Question: which of 11 crystals that contain nitrogen has a density of states near the Fermi level of 0.36 states/eV per atom, within 0.01 states/eV per atom? We calculate the density of states near the Fermi level with PBEsol in SIESTA 5.4.2, one candidate at a time. Earlier calculations give the mean nearest-neighbour distance for each candidate, as follows.

| candidate | structure | mean nearest-neighbour distance (Å) |
|---|---|---|
| RbScNiN2 | P-4m2 | 2.244 |
| Zr2TiTaN2 | Amm2 | 2.139 |
| Ga2InSbN2 | Imm2 | 2.164 |
| Zr3TiN4 | Pm-3m | 2.248 |
| TiNb4N5 | C2/m | 2.146 |
| TiRuCN | R3m | 2.022 |
| ZrHfTiN3 | P3m1 | 2.204 |
| ZrHfCN | P2/m | 2.291 |
| HfWCN | P3m1 | 2.207 |
| Ti4CN3 | C2/m | 2.110 |
| Ta4NbN5 | Amm2 | 2.211 |

Among crystals that contain nitrogen, a larger mean nearest-neighbour distance has mostly gone with a lower density of states near the Fermi level in earlier results, so the search uses that. Starting with ZrHfCN, we get a density of states near the Fermi level of 0.25 states/eV per atom. Too low, so we go to a smaller mean nearest-neighbour distance: RbScNiN2 (2.244 Å), which gives 0.20 states/eV per atom. The result for RbScNiN2 moved away from the target, against the rule of thumb. So the mean nearest-neighbour distance is not all that counts. The search goes on. Since that is too low, we pick a crystal with a smaller mean nearest-neighbour distance, namely Ga2InSbN2 at 2.164 Å. It gives 0.19 states/eV per atom. That is further off, although the mean nearest-neighbour distance of Ga2InSbN2 pointed the other way. So the mean nearest-neighbour distance is only a guide. The search continues. Since that is too low, we pick a crystal with a smaller mean nearest-neighbour distance, namely Ti4CN3 at 2.110 Å. It gives 0.36 states/eV per atom. That fits, so the search stops with this crystal after four runs.